Question: at which biaxial strain in the (0001) plane does the band gap of Mg4TeSeS2 (P3m1) reach 2.05 eV, within 0.02 eV? Calculations with HSE06@PBE in GPAW answer it. The crystal structures were relaxed beforehand with a different method, PBE. Runs can be made only at -4.5, -3, -1.5 and 0 %. Settings in between cannot be run.

First run: -1.5 %, giving 1.95 eV. Too low. A single run cannot tell which way to go. The next run is at -3 %: 1.82 eV.

By a linear estimate the target lies near -0.3 %. The nearest setting available is 0 %. Result: 2.06 eV. That meets the tolerance, and the search stops after three runs.